### Identification of a crystal of prescribed minimum direct gap among crystals that contain molybdenum

A minimum direct gap of 1.13 eV, to within 0.10 eV, is sought among 11 crystals that contain molybdenum. One candidate at a time is calculated with PBEsol in Quantum ESPRESSO. The calculations were performed on structures previously relaxed at the PBE level. The following table gives the mean atomic mass, already known, for every candidate.

| candidate | structure | mean atomic mass (u) |
|---|---|---|
| Sr2CaMoO6 | Fm-3m | 40.73 |
| SrCaWMoO8 | I-4 | 44.62 |
| MoSBr | F-43m | 69.30 |
| WMoO6 | Amm2 | 46.97 |
| MgMoPb2O6 | I4/m | 63.06 |
| AlAgMo2O8 | P2 | 37.90 |
| MgMoH2O5 | P-1 | 22.47 |
| W3MoO12 | R-3 | 52.47 |
| W2MoO9 | Cmmm | 50.64 |
| WMoO6 | P4/n | 46.97 |
| WMoO6 | P2_1/m | 46.97 |

In earlier results for crystals that contain molybdenum, the mean atomic mass and the minimum direct gap mostly change in opposite directions: a higher mean atomic mass is accompanied by a smaller minimum direct gap. The choice of candidates follows this trend.

A first calculation is made for WMoO6 (P2_1/m), giving 0.15 eV. The value falls short of the target. Next, AlAgMo2O8 is chosen for its lower mean atomic mass (37.90 u), and 1.08 eV is obtained. This is the crystal that was sought, and the search ends after two runs.